Using VASP 6.6.1 with PBE, runs for GdYBr6 (single layer) at different values of biaxial strain in its plane are made until the mean nearest-neighbour distance comes within 0.0005 Å of 2.8220 Å. Of all possible settings, only -1, -0.5, 0, +0.5 and +1 % can be used in a run.

First run at 0 %: 2.8193 Å. With the value too low and the fact that stretching a crystal usually moves its atoms apart, +1 % is the next setting to run. It yields 2.8244 Å. The target should fall at about +0.53 %, going by a straight line through the last two runs. +0.5 % is the nearest available choice and gives 2.8219 Å. That is within tolerance, so the search stops here.